# Matching a target maximum gap near the Fermi level within point defects in crystals that contain oxygen

Which of 13 point defects in crystals that contain oxygen has a maximum gap near the Fermi level of 4.4 eV, within 0.1 eV? The maximum gap near the Fermi level is calculated for one candidate at a time with PBEsol in Quantum ESPRESSO 7.5.

Earlier calculations provide the distance to the site's neighbours for all candidates, shown in the table.

| candidate | crystal structure | defect | mean distance to neighbours (Å) |
|---|---|---|---|
| TiMnO3 | R3c | Ag-doped, cell of 40 atoms | 2.38 |
| HfTi3O8 | C222 | F-doped, cell of 36 atoms | 2.17 |
| Si2GeO6 | C2 | 25% B | 1.46 |
| ZrHfTi2O8 | Pm | In-doped, cell of 24 atoms | 2.11 |
| Ta2O5 | Cmmm | 10% F | 1.95 |
| LiNbO3 | R3c | 12.5% Ru | 2.08 |
| HfWO5 | Cc | Nb-doped, cell of 28 atoms | 2.02 |
| SbAsO4 | – | Cl-doped, sheet, cell of 24 atoms | 2.45 |
| Mg4ZnO5 | R-3m | 20% F | 2.38 |
| Al3NO3 | R-3m | Ge-doped, cell of 28 atoms | 2.26 |
| TiO2 | I4_1/amd | K-doped, cell of 30 atoms | 2.56 |
| AlPO4 | I-4 | Ge-doped, cell of 30 atoms | 1.74 |
| GeO2 | Pbcn | Ag-doped, cell of 24 atoms | 2.04 |

Among point defects in crystals that contain oxygen, a larger distance to the site's neighbours has mostly gone with a smaller maximum gap near the Fermi level in earlier results, and the search uses this as a guide.

The search starts with Ta2O5 with 10% F, whose maximum gap near the Fermi level comes out as 1.7 eV. Too low, so Si2GeO6 with 25% B is tried next, with a smaller distance to the site's neighbours of 1.46 Å. Its result is 4.3 eV. That matches the target of 4.4 eV, and the search stops with this crystal.